The lattice parameter c of Pt2SiGe (Pmn2_1) should come to 5.94 Å, within 0.01 Å. The question is which pressure achieves this. Runs with PBEsol in GPAW are used to find out. The search is limited to 0, 5, 10 and 20 GPa. Runs cannot be made at any other setting.

The first run is at 10 GPa. It gives 5.90 Å. The value so far is too low. It is known that pressure usually shortens the lattice parameters. The next setting is therefore 5 GPa. It gives 5.94 Å. This is within the tolerance. The search ends.